We sought the biaxial strain in the (001) plane at which the mean nearest-neighbour distance of ZrO2 (Pca2_1) reaches 2.063 Å to within 0.001 Å, using r2SCAN calculations in VASP 6.6.1. Runs are available at -2, -1, 0, +1 and +2 % and at no other settings.

An initial calculation at 0 % returned 2.070 Å.

The current result was too high, and given that stretching a crystal usually moves its atoms apart, the appropriate next setting was −2 %. This run returned 2.055 Å.

A linear estimate based on the last two runs places the target near −0.9 %. We therefore calculated at −1 %, the closest available setting, and obtained 2.063 Å.

With this value inside the tolerance, the search was concluded.